Here the task is to find, among 15 crystals of space group R3, a crystal whose band gap is 0.90 eV, with a tolerance of 0.20 eV. Each candidate is calculated separately with r2SCAN, running VASP.

Here is the volume per atom of each candidate, as found in earlier calculations.

```
candidate    volume per atom (Å³)
Mg2CdO3                     13.26
ScInBi2O6                   14.16
ScIn5N6                     15.44
AlFe2BiO6                   10.96
AlGa5N6                     11.26
Zn3Se2S                     21.65
Si7C                        15.86
LuAlGa2O6                   10.33
Si5Ge2SnC4                  14.35
Al3Pd4Ge                    14.58
In5BN6                      13.45
Li4TaNb3O12                 10.54
CsCdN3O6                    14.74
Na2TaNbO6                   11.88
BaSrScNbO6                  13.63
```

Earlier results tell me that, for crystals of space group R3, the band gap mostly goes down when the volume per atom goes up. This guides which candidate I try next.

I start with AlFe2BiO6, whose band gap comes out at 1.30 eV.

Since the value lies above the target, I choose a crystal with a larger volume per atom. This is Na2TaNbO6 (11.88 Å³), which gives 3.26 eV.

The rule of thumb does not hold for Na2TaNbO6, whose result moved away from the target. Evidently the volume per atom is not everything. The search goes on. Since the value lies above the target, I choose a crystal with a larger volume per atom. This is ScIn5N6 (15.44 Å³), which gives 0.92 eV.

This is near enough to 0.90 eV, and I take this crystal as the one sought.